Finding a crystal with a set ionisation energy among films with (11-20) faces that contain sulfur

Which of 10 films with (11-20) faces that contain sulfur has an ionisation energy of 5.72 eV, within 0.06 eV? The ionisation energy is calculated with r2SCAN in GPAW 26.7.0, one candidate at a time. The band gap of each candidate is known from earlier calculations:

```
candidate          crystal structure   film  band gap (eV)
Cd2TeS(11-20)                    R3m  6.5 Å           1.89
Sn3TeSeS(11-20)                 P3m1  8.5 Å           1.00
CrCuS2(11-20)                    R3m  6.9 Å           0.21
NaYS2(11-20)                    R-3m  9.8 Å           2.23
Mg3Se2S(11-20)                  P3m1  8.3 Å           3.53
Cd2SeS(11-20)                   R-3m  3.9 Å           1.32
Ba2Li2CS(11-20)                P-6m2  6.2 Å           0.36
MgS2(11-20)                     R-3m  9.8 Å           1.43
Zn2TeS(11-20)                    R3m  8.1 Å           2.33
Mg3HgSe2S2(11-20)               P3m1  8.3 Å           2.49
```

Guide for the choice: in earlier results for films with (11-20) faces that contain sulfur, the ionisation energy was mostly higher where the band gap was larger.

The calculation for MgS2(11-20), the first candidate, yields 5.18 eV. Since that is too low, NaYS2(11-20), with a larger band gap of 2.23 eV, is next. Result: 4.91 eV. The result for NaYS2(11-20) moved away from the target, against the rule of thumb, so the band gap is not all that matters. Since that is too low, Mg3HgSe2S2(11-20), with a larger band gap of 2.49 eV, is next. Result: 6.29 eV. Linear estimate: band gap ≈ 2.38 eV. Closest remaining candidate: Zn2TeS(11-20), at 2.33 eV. Result: 5.74 eV. This is the crystal that was looked for. Total: four runs.